### Crystals that contain nitrogen screened by minimum direct gap

Goal: a minimum direct gap of 2.48 eV, with a tolerance of 0.10 eV. Candidates: 12 crystals that contain nitrogen. Method: HSE06@PBE in GPAW 26.7.0, one crystal per run. All crystals were relaxed with PBEsol first. Already at hand is the mean atomic mass of every candidate:

```
candidate,structure,mean atomic mass (u)
Si3N4,Fd-3m,20.04
Sr2IN,R-3m,79.04
SrTaNO2,Pmc2_1,62.91
NaSbN2,R-3m,43.19
Li3AgH8N4,I-4,12.05
Zr2SN2,P-3m1,48.50
AlN,NiAs type,20.49
K2S3N2O3,Pm,25.04
YInB2N4,P2/m,35.17
ZnSiN2,Pna2_1,30.37
AlB2N3,Imm2,15.10
ZrGe2N4,R3m,41.79
```

For crystals that contain nitrogen, a higher mean atomic mass has mostly come with a smaller minimum direct gap in earlier results, and the choice uses this. Zr2SN2 comes first, with a minimum direct gap of 2.79 eV. Above target, so SrTaNO2 is chosen for its higher mean atomic mass of 62.91 u. It yields 2.43 eV. That matches 2.48 eV within the tolerance, so this is the crystal.